We have 12 crystals that contain hafnium and want one with a density of 6.02 g/cm³, give or take 0.20 g/cm³. The density is obtained from PBEsol calculations in VASP, for one candidate after another. The candidates and their known mean atomic masses are as follows.

| candidate | mean atomic mass (u) |
|---|---|
| HfC5N8 (I-4) | 25.04 |
| HfH2 (fluorite) | 60.17 |
| Zr3HfSi4O4 (I4mm) | 52.37 |
| Hf2ZnGeO6 (R3) | 59.10 |
| Sc3HfN4 (Pm-3m) | 46.17 |
| HfNb2WO8 (Pmmm) | 56.34 |
| ZrHf2Nb2N5 (Immm) | 70.41 |
| ZrHfSO (P3m1) | 79.44 |
| HfW3Se8 (P1) | 113.48 |
| SrCaHfTiO6 (I-4) | 45.00 |
| Mg2HfSiO6 (Cc) | 35.12 |
| Hf7TaSi8 (Pmmm) | 103.44 |

Earlier results for crystals that contain hafnium show that those with a higher mean atomic mass mostly have a higher density. This guides the choice of the next candidate.

1. The search begins with HfW3Se8, which gives 9.73 g/cm³.
2. The value exceeds the target, so we turn to a crystal with a lower mean atomic mass. For ZrHf2Nb2N5, at 70.41 u, the result is 10.55 g/cm³.
3. Contrary to the rule of thumb, ZrHf2Nb2N5 takes us further from the target. The mean atomic mass is clearly not the only factor, and the search goes on. To bring the value down, we pick HfC5N8, whose mean atomic mass of 25.04 u is lower. This yields 4.66 g/cm³.
4. A linear estimate based on the last two results suggests a mean atomic mass of about 35.52 u. We therefore calculate Mg2HfSiO6, whose mean atomic mass of 35.12 u is the nearest remaining, and find 5.24 g/cm³.
5. A straight line through the last two results puts the target at a mean atomic mass of about 48.68 u. Of the candidates left, Sc3HfN4 comes nearest (46.17 u), and it gives 6.87 g/cm³.
6. The linear estimate from the last two results places the target near a mean atomic mass of 40.41 u. The closest remaining candidate is SrCaHfTiO6, at 45.00 u, which yields 6.11 g/cm³.

For SrCaHfTiO6 we obtain 6.11 g/cm³, close enough to 6.02 g/cm³, and the search ends after six runs.